Status of the search among crystals of space group P4/mmm for a wanted transverse speed of sound

I have 12 crystals of space group P4/mmm to choose from, and I want one with a transverse speed of sound of 2.3 km/s within 0.1 km/s. I compute the transverse speed of sound for one candidate at a time, with PET-OMAD-S in UPET 0.3.1. The following table lists the known mean atomic mass for each candidate.

| candidate | mean atomic mass (u) |
|---|---|
| LuBi2BrO4 | 92.1 |
| CaSnBi2 | 144.2 |
| CaMg2PN | 26.7 |
| Pb2TeS | 143.5 |
| Cu2AgPd | 85.3 |
| WMo | 139.9 |
| ZrVC2 | 41.5 |
| GeSnTe2 | 111.6 |
| ScAlIr2 | 114.1 |
| LuYMg6 | 51.2 |
| ZrHfCN | 73.9 |
| CsPbBr2Cl | 107.1 |

To choose the next candidate, I relied on earlier results for crystals of space group P4/mmm: in these, a higher mean atomic mass mostly comes with a lower transverse speed of sound. The first calculation, for GeSnTe2, gives 2.0 km/s. Since the result is too low, I moved to CsPbBr2Cl, whose mean atomic mass is lower at 107.1 u. The result is 1.3 km/s. For CsPbBr2Cl the value moved the wrong way, contrary to what the rule of thumb suggests. So the mean atomic mass does not decide everything, and I carry on. Since the result is too low, I moved to ZrHfCN, whose mean atomic mass is lower at 73.9 u. The result is 4.0 km/s. From a linear estimate over the last two runs, the mean atomic mass should be about 94.8 u. The closest remaining candidate is LuBi2BrO4 at 92.1 u, which gives 2.3 km/s. This crystal is the one that matches the target of 2.3 km/s, so the search is complete.